## Progress on matching a set Young's modulus among crystals that contain barium

The question for this part of the work was which of 9 crystals that contain barium reaches a Young's modulus of 240.77 GPa, within 8.00 GPa. We answered it with PBEsol calculations in VASP, one candidate after another.

Previous calculations provide the formation energy for all candidates, which are summarised in the table that follows.

```
candidate	structure	formation energy (eV/atom)
BaTaNO2	P4/mmm	-2.421
BaNb2PbO6	Fm-3m	-2.560
Ba2SrSO6	Fm-3m	-2.329
BaSr2Hf3O9	P4/mmm	-3.479
BaCaAlRuO6	F-43m	-2.385
Ba3HfSn2O9	P-3m1	-2.722
Ba2CdSe2F2	P-4m2	-2.445
Ba2NbAlO6	Fm-3m	-3.108
Ba3Sr	Fm-3m	0.004
```

Earlier results for crystals that contain barium show that those with a higher formation energy mostly have a lower Young's modulus, and this was used to guide the choice of candidates.

We began with Ba2NbAlO6 and obtained a Young's modulus of 260.90 GPa.

Since the value lay above the target, the next candidate was Ba3HfSn2O9, which has a higher formation energy of -2.722 eV/atom, and its calculation returned 246.18 GPa.

The calculation for Ba3HfSn2O9 gave 246.18 GPa, which satisfies the target of 240.77 GPa. In total the search took two runs.